# Search over biaxial strain in the (001) plane for a chosen mean nearest-neighbour distance of CoB (Pnma)

At which biaxial strain in the (001) plane does the mean nearest-neighbour distance of CoB (Pnma) come to 1.948 Å, within 0.001 Å? This was answered with PBEsol calculations in VASP. Runs were possible only at -2.25, -1.5, -0.75 and 0 %.

A first calculation at 0 % returned 1.953 Å. The value so far was too high. Since stretching a crystal usually moves its atoms apart, the next run used −0.75 %, which gave 1.948 Å. The result fell inside the tolerance, so no further runs were made. The search took two runs.